At what strain along [001] under uniaxial stress does the density of CaNiSi2O6 (C2/c) reach 3.78 g/cm³, to within 0.01 g/cm³? This is answered with a series of rigid-ion Morse calculations in LAMMPS 22 Jul 2025. No intermediate settings are available, as runs are limited to -2, -1, 0, +1 and +2 %.

At 0 %, the initial run yields 3.74 g/cm³.

At this point the result is too low. It is known that stretching a crystal usually lowers its density, so the search moves to -2 %, obtaining 3.78 g/cm³. The result is close enough to 3.78 g/cm³, and the search stops here after two runs.